The pressure at which Bi2TeO6 (Cmce) reaches a chosen median optical transition energy

The target is a median optical transition energy of 7.62 eV for Bi2TeO6 (Cmce), with a tolerance of 0.02 eV, and the setting to be varied is the pressure. The calculations are done with r2SCAN in VASP. Runs can be carried out only at 0, 3, 6 and 9 GPa, so the answer has to be found among these settings.

At 0 GPa, the first run gives a value of 7.38 eV. The search began at one of the two extreme settings, and the value obtained there was too low. This leaves only the settings on a single side as options, and 3 GPa was run next. It gave 7.51 eV. The last two runs define a straight line that crosses the target at about 5.5 GPa. Of the available settings, 6 GPa is closest, and it yields 7.62 eV. This is close enough to the target to end the search, which took three runs in total.

The following table gathers the runs described above and gives them in the order in which they were done.

| pressure (GPa) | median optical transition energy (eV) |
|---|---|
| 0 | 7.38 |
| 3 | 7.51 |
| 6 | 7.62 |